We seek the biaxial strain in the (001) plane at which CsBr (rock salt) has a maximum zone-centre phonon frequency without LO shift of 83.46 cm⁻¹, to within 1.00 cm⁻¹, and determine it with r2SCAN calculations in VASP. We are restricted to the settings -4.5, -3, -1.5 and 0 %, since these are the only ones for which calculations can be run.

At 0 %, the starting point, the result is 74.60 cm⁻¹. A value that is too low at the very edge of the range leaves only one side to search. Of the settings on that side, -3 % comes next. It gives 93.10 cm⁻¹. Drawing a straight line through the last two results, we expect the target at about -1.4 %. The closest setting we can use is -1.5 %. It gives 83.59 cm⁻¹. That is within the tolerance, and the search stops here.